We look for the pressure at which the lattice parameter b of AlGa2InSb4 (Pmm2) reaches 4.325 Å within 0.007 Å, and answer this with r2SCAN calculations in the unnamed plane-wave code. The available settings are 0, 2, 4 and 6 GPa, and no others.

We start at 0 GPa and obtain 4.420 Å.

The current result is too high. It is known that pressure usually shortens the lattice parameters. The search accordingly steps to 2 GPa, where the value becomes 4.367 Å.

The last two runs, joined by a straight line, point to about 3.6 GPa. At 4 GPa, the nearest available setting, the result is 4.323 Å.

The result meets the target within the tolerance, and the search stops after three runs.

All runs discussed above appear below, listed in the order in which they ran.

```
pressure (GPa)  b (Å)
0               4.420
2               4.367
4               4.323
```